For SrS (rock salt), we are looking for the share of S replaced by Te that gives a maximum zone-centre vibration frequency of 124 cm⁻¹ within 4 cm⁻¹. Each run is a PET-OMAD-S calculation in UPET 0.3.1. Only 0, 25, 50, 75 and 100 % are open to us as settings for the runs.

At 75 %, the starting point, the result is 149 cm⁻¹.

Too high so far. To see which way the value moves, we ran a second point at 50 % and got 172 cm⁻¹.

That step went the wrong way, so we crossed to the other side, at 100 %. It gives 126 cm⁻¹.

The target is reached at 100 %, with a result of 126 cm⁻¹. In all, the search needed three runs.

All runs from this round are collected below, oldest first.

```
share replaced (%)  max. vibration at Γ (cm⁻¹)
75                                         149
50                                         172
100                                        126
```